Finding the pressure that gives NaBr (rock salt) the wanted lattice parameter a

For NaBr (rock salt), we look for the pressure at which the lattice parameter a comes to 5.586 Å, allowing 0.020 Å either way. We use PBEsol in Quantum ESPRESSO for each calculation. We can only run the calculations at the following settings: 0, 1.5, 3 and 6 GPa. Values in between are not available.

We start at 1.5 GPa and get 5.816 Å. So far the value is too high. Here some physics helps: pressure usually shortens the lattice parameters. Following that, we try 3 GPa and get 5.724 Å. The linear estimate from the last two runs is about 5.3 GPa. The closest setting we can use is 6 GPa, which gives 5.586 Å. Good, that lies within the tolerance of the target value. The search ends here.